# Finding the share of S replaced by Te at which Zn4SeS3 (Amm2) reaches a chosen mean nearest-neighbour distance

Using LAMMPS 22 Jul 2025 with Stillinger-Weber, several runs were made to find the share of S replaced by Te at which Zn4SeS3 (Amm2) has a mean nearest-neighbour distance of 2.4173 Å, allowing a difference of 0.0090 Å. Only a fixed set of settings is available for the runs, namely 0, 33.3, 66.7 and 100 %.

The search starts at 0 %, where the result is 2.3678 Å.

Since the first result was too low and it came from the setting at the very end of the range, the search had to move in the only direction left. This led to 66.7 %, which gave 2.4710 Å.

From the last two runs, a straight line would reach the target near 32 %. Since the nearest available setting is 33.3 %, the next run uses it and gives 2.4118 Å.

This result is close enough to the target of 2.4173 Å, and the search stops after three runs.

The following table gathers every run from this section, listed in the order they were made.

| share replaced (%) | mean nearest-neighbour distance (Å) |
|---|---|
| 0 | 2.3678 |
| 66.7 | 2.4710 |
| 33.3 | 2.4118 |